Search over strain along [001] under uniaxial stress for TiNb2WO8 (Cm): the transverse strain should come to 0.3 % within 0.1 %. Calculations: PBEsol, the unnamed code. Runs are limited to -1.5, -0.75, +0.75 and +1.5 %.

First run at +1.5 %: -0.4 %. The last result is too low, and a crystal that is stretched in one direction usually shrinks across it. The next run therefore uses +0.75 % and gives -0.1 %.

From a linear estimate, the target lies at about -0.25 %. Running the nearest setting, -0.75 %: 0.3 %. This is within the tolerance, so the search ends.